Among 10 copper-doped crystals that contain gold, the aim is one with a change in volume per atom of -0.710 %, give or take 0.050 %. The change in volume per atom is calculated with PBEsol in VASP 6.6.1 for one candidate after another. Earlier calculations already give the distance to the site's neighbours of each candidate, as the table shows.

```
candidate,crystal structure,defect,mean distance to neighbours (Å)
MgGaAu,P-62m,"Cu-doped, cell of 27 atoms",2.65
AuPd,R-3m,"Cu-doped, cell of 32 atoms",2.76
AgAu,R-3m,"Cu-doped, cell of 32 atoms",2.83
Zr3Au,Pm-3n,"Cu-doped, cell of 32 atoms",3.03
AuPt3,Cu3Au type,"Cu-doped, cell of 32 atoms",2.74
TiAu4,I4/m,"Cu-doped, cell of 30 atoms",2.81
Mg5Au,R32,"Cu-doped, cell of 24 atoms",3.02
Au,fcc,"Cu-doped, cell of 27 atoms",2.84
AuSb2,Pa-3,"Cu-doped, cell of 24 atoms",2.65
Ta6AgAu,Pm-3,"Cu-doped, cell of 32 atoms",2.82
```

Guided by earlier results for copper-doped crystals that contain gold, the search relies on the finding that those with a larger distance to the site's neighbours mostly show a larger change in volume per atom.

1. A calculation for Cu-doped AuPt3 opens the search and yields -1.010 %.
2. To bring the value up, a crystal with a larger distance to the site's neighbours is chosen: Cu-doped Ta6AgAu, at 2.82 Å. It gives -0.681 %.

This is the crystal the search was looking for, found after two runs.